### Crystals of four elements: selecting by maximum zone-centre phonon frequency without LO shift

Target: a maximum zone-centre phonon frequency without LO shift of 655.19 cm⁻¹, within 20.00 cm⁻¹. Candidates: 14 crystals of four elements. Method: PBEsol in VASP, one calculation at a time.

Candidates and their known mean atomic mass:

| candidate | structure | mean atomic mass (u) |
|---|---|---|
| Sr2Au2AsP | P-6m2 | 112.5 |
| BaSrZr2O6 | I-42m | 50.3 |
| Al4Bi2SbP | Pmm2 | 84.8 |
| AlPb2PS6 | Fm-3m | 66.5 |
| HfNb2CN2 | I4/mmm | 67.4 |
| LiTlGeF6 | F-43m | 44.2 |
| Y2AlInN4 | R3m | 47.0 |
| Be3CdTe3Se | Pmm2 | 75.2 |
| Ba2MgWO6 | Fm-3m | 57.9 |
| AlSb3PN3 | P3m1 | 58.2 |
| Sr2TaAlO6 | Fm-3m | 47.9 |
| Cu2Ag2TeSe | P4mm | 91.6 |
| ScGa2InO6 | P-3m1 | 39.5 |
| Zr2HfPb3O9 | P3m1 | 75.1 |

The choice rests on earlier results for crystals of four elements. In these, the maximum zone-centre phonon frequency without LO shift mostly falls as the mean atomic mass rises. For BaSrZr2O6, the first candidate, the calculation gives 787.58 cm⁻¹. Too high. Next comes a crystal with a higher mean atomic mass, AlPb2PS6 (66.5 u). Result: 375.21 cm⁻¹. Linear estimate from the last two results: a mean atomic mass of about 55.5 u. The nearest remaining candidate is Ba2MgWO6 (57.9 u). Result: 808.78 cm⁻¹. A straight line through the last two results puts the target at a mean atomic mass of about 60.9 u. Of the candidates left, AlSb3PN3 comes nearest, at 58.2 u. It gives 656.95 cm⁻¹. This crystal matches the target 655.19 cm⁻¹. The search stops after four runs.